The search covers 13 crystals that contain scandium and seeks a volume per atom of 9.10 Å³, within 0.30 Å³. Each step is one SevenNet-l3i5 calculation in SevenNet.

For all candidates, the mean atomic mass is already available:

| candidate | mean atomic mass (u) |
|---|---|
| ScIr2 (cubic Laves) | 143.1 |
| MgScAu2 (Heusler) | 115.8 |
| ScAlGa2N4 (P-42m) | 33.4 |
| ScHfN2 (P4/nmm) | 62.9 |
| Sc3ZrHf4Si4Ge4 (Cm) | 83.9 |
| Sc2AlIn3N6 (Pm) | 45.4 |
| Sc2FeRuO6 (C2/m) | 34.3 |
| Sc2TaNbO8 (P2) | 41.0 |
| LuScN2 (P4/mmm) | 62.0 |
| ScInN2 (C2/m) | 46.9 |
| ScH2 (fluorite) | 15.7 |
| GdScO3 (Pnma) | 50.0 |
| Sc3CdC (Pm-3m) | 51.9 |

The choice uses a trend from earlier results for crystals that contain scandium: where the mean atomic mass is higher, the volume per atom is mostly larger. The search starts with Sc2TaNbO8, which gives 12.04 Å³. Too high, so next a crystal with a lower mean atomic mass: ScH2, at 15.7 u. It gives 9.09 Å³. This matches the target of 9.10 Å³, so this crystal is the one sought. The search ends after two runs.